Looking through films with (001) faces for a given ionisation energy

This entry records a search among 12 films with (001) faces for an ionisation energy of 5.434 eV, within 0.100 eV. I run HSE06 in VASP for one candidate at a time. The geometries come from an earlier relaxation with PBE.

The band gap of each candidate is known from earlier calculations:

| candidate | crystal structure | film | band gap (eV) |
|---|---|---|---|
| V2Sn3O10(001) | – | 8 Å, V at the surface | 3.211 |
| HfTiO4(001) | P2/c | 5.1 Å | 4.458 |
| Ru2SiGe(001) | P2_1 | 9.7 Å | 0.415 |
| ZnWO4(001) | P2/c | 5.0 Å | 5.457 |
| PbS(001) | rock salt | 9.0 Å | 1.538 |
| Si(001) | diamond | 12.3 Å, H-capped | 1.793 |
| RbBH4(001) | F-43m | 17.4 Å | 6.742 |
| Na2InCuP2(001) | P-4m2 | 14.2 Å | 0.805 |
| Zr3Ti3S4O8(001) | – | 8 Å, S at the surface | 2.497 |
| LiCl(001) | rock salt | 7.7 Å | 6.938 |
| Mg2ZnO3(001) | Immm | 18.1 Å | 2.890 |
| PbF2(001) | Pnma | 11.5 Å | 5.670 |

The choice is guided by earlier results for films with (001) faces, where a larger band gap has mostly come with a higher ionisation energy. My first calculation is for Zr3Ti3S4O8(001). The result is 7.461 eV. Too high, so I move to a smaller band gap and pick Ru2SiGe(001) (0.415 eV). The result is 4.923 eV. Going by a straight line through the last two results, the target lies near a band gap of 0.834 eV. The closest remaining candidate is Na2InCuP2(001), at 0.805 eV, which gives 2.562 eV. Na2InCuP2(001) did not behave as the rule of thumb predicts and moved the value away from the target. I conclude that the band gap is not everything and continue. To bring the value up I go to a larger band gap: Si(001) at 1.793 eV gives 5.406 eV. I stopped here, since this crystal fits the target of 5.434 eV.